The aim was to find the biaxial strain in its plane at which the band gap of ZrPtSe2S2 (single layer) reached 0.546 eV, within 0.007 eV. Each run was a PBEsol calculation in GPAW 26.7.0. Only -0.75, 0, +0.75 and +1.5 % were available as settings for the runs.

The search began at +1.5 %, which gave 0.692 eV. The value from the first run, made at the edge of the available settings, was too high. This left settings on one side only. 0 % came next and gave 0.603 eV. A linear estimate from the last two runs put the target at about -0.96 %, so the next run was at -0.75 %, the closest setting available. It gave 0.550 eV. The result matched the target of 0.546 eV within the tolerance, and no further runs were made.